### Candidates from crystals of space group R3m that contain sulfur with a required transverse speed of sound

We look for a crystal among 10 crystals of space group R3m that contain sulfur whose transverse speed of sound is 1.93 km/s, to within 0.03 km/s. Each candidate is calculated in turn with PBE, using VASP.

To guide the choice, the table below gives the known mean atomic mass of every candidate.

| candidate | mean atomic mass (u) |
|---|---|
| SnPbSeS | 109 |
| TaCu3SeS3 | 68 |
| Cd3Hg2Se2S3 | 99 |
| VCu3SeS3 | 52 |
| Cu3AgSO | 58 |
| GeSnS2 | 64 |
| Ge4Te3S | 88 |
| BeHgS2 | 68 |
| NbCu3SeS3 | 57 |
| MgPbSeS | 86 |

In earlier results for crystals of space group R3m that contain sulfur, crystals with a higher mean atomic mass were mostly found to have a lower transverse speed of sound. This is taken into account when selecting the next candidate.

A first calculation, for NbCu3SeS3, yields 2.37 km/s. The result lies above the target. We therefore move to a higher mean atomic mass and calculate MgPbSeS (86 u), which yields 2.24 km/s. This is too high, so a crystal with a higher mean atomic mass is next: Cd3Hg2Se2S3, whose mean atomic mass is 99 u. It gives 1.62 km/s. Following a straight line through the last two results, the target should lie near a mean atomic mass of 92 u. The closest remaining candidate, Ge4Te3S at 88 u, gives 1.93 km/s. This crystal is the one sought, and the search ends with four runs in total.